### Screening of crystals that contain oxygen for a chosen volume per atom

This search looks through 15 crystals that contain oxygen for a volume per atom of 14.4 Å³, within 0.3 Å³. I ran r2SCAN+rVV10 calculations in VASP 6.6.1 for one candidate after another.

Known mean atomic mass of the candidates:

\begin{tabular}{lr}
\hline
candidate & mean atomic mass (u) \\
\hline
Mg2SiGeO6 (R3) & 24.5 \\
SiO2 (rutile) & 20.0 \\
Hf3GeO8 (Pm-3m) & 61.3 \\
CaMgC2O6 (R-3) & 18.4 \\
PbO (wurtzite) & 111.6 \\
KNaTa2O6 (Amm2) & 52.0 \\
HfO2 (fluorite) & 70.2 \\
Sr2ZnWO6 (Fm-3m) & 52.0 \\
GeSnO4 (P-3m1) & 42.6 \\
TiBrO (Pmmn) & 47.9 \\
ZnSnO3 (R3m) & 46.4 \\
CdSn3O4 (P4mm) & 66.6 \\
ReWMoO9 (P3m1) & 50.8 \\
PbO2 (rutile) & 79.7 \\
BaSrHf2O6 (P4/mmm) & 67.8 \\
\hline
\end{tabular}

Earlier results for crystals that contain oxygen link the two properties: a higher mean atomic mass mostly means a larger volume per atom. I pick the candidate accordingly.

1. Starting candidate: GeSnO4, result 12.0 Å³.
2. Since the value falls short of the target, I took Hf3GeO8, whose mean atomic mass is higher at 61.3 u. The result was 10.2 Å³.
3. Against the rule of thumb, Hf3GeO8 moved away from the target. Since the mean atomic mass does not decide everything, I carried on. To bring the value up, I picked PbO2, with a higher mean atomic mass (79.7 u), and got 14.2 Å³.

That matches the target of 14.4 Å³ within the tolerance, so this is the crystal I was after.